### Tuning the volume per atom of ScAlN2 (P4/mmm) by pressure

At which pressure does the volume per atom of ScAlN2 (P4/mmm) equal 9.68 Å³, within 0.02 Å³? PBEsol calculations in GPAW 26.7.0 are used to answer this. Runs are available at 0, 3, 6 and 9 GPa and at no intermediate or further settings.

The run at 0 GPa is the first and gives 9.94 Å³.

The result so far is too high. Since pressure lowers the volume per atom, the next run used 6 GPa, which gave 9.69 Å³. Since this is close enough to 9.68 Å³, the search is complete.